**Selecting from crystals that contain gallium by minimum optical phonon frequency**

One candidate at a time, the minimum optical phonon frequency is calculated with PBEsol+D3(BJ) in SIESTA until one of 8 crystals that contain gallium gives 45.2 cm⁻¹ within 3.0 cm⁻¹.

Earlier calculations give the following bulk modulus for the candidates.

```
candidate	bulk modulus (GPa)
GaInS2 (R3m)	40.9
GaInSb2 (P3m1)	51.0
Ga2AsP (P3m1)	79.3
GaAs (wurtzite)	71.3
AlGaPN (R3m)	114.8
GaP (wurtzite)	86.3
Ga3AsPN (Imm2)	96.7
GaN (wurtzite)	183.9
```

The choice of candidate relies on earlier results for crystals that contain gallium, in which a higher bulk modulus mostly came with a higher minimum optical phonon frequency. The first candidate, GaN, gives 128.2 cm⁻¹. A lower bulk modulus should lower the result. Candidate Ga2AsP (79.3 GPa) gives 58.4 cm⁻¹. The last two results, joined by a straight line, place the target near a bulk modulus of 59.5 GPa. Of the remaining candidates, GaInSb2 (51.0 GPa) is closest. Result 28.1 cm⁻¹. Straight-line estimate: bulk modulus 67.0 GPa. Next: GaAs, at 71.3 GPa. Result 52.5 cm⁻¹. No crystal found. The results and the search rule place the bulk modulus of the wanted crystal between 51.0 GPa and 71.3 GPa. None of the remaining untried candidates lies in that interval. Nearest value: 52.5 cm⁻¹, for GaAs.